### TaNb4CN4 (Amm2): choice of pressure for a target density

r2SCAN calculations in VASP are used to find the pressure that gives TaNb4CN4 (Amm2) a density of 9.62 g/cm³. A result within 0.02 g/cm³ counts as a match. Only 0, 4, 8 and 12 GPa can be used as settings.

The first calculation is done at 0 GPa. It gives 9.40 g/cm³. So far the result is too low. Since pressure raises the density, the search moves to 8 GPa. The value there is 9.62 g/cm³. This is within the tolerance of the target. The search ends.